This section concerns the biaxial strain in the (001) plane needed for the volume per atom of CdTe (zinc blende) to reach 32.93 Å³, within a tolerance of 0.03 Å³. I ran LDA calculations in GPAW at successive settings. Calculations can be carried out only at the following settings: 0, +1, +2 and +3 %.

I started the search at 0 %, which gave 32.55 Å³.

The value obtained so far was too low. Since stretching a crystal usually gives it more volume, I chose +2 % as the next setting, which gave 32.93 Å³. With this value inside the tolerance, I stopped the search after two runs in total.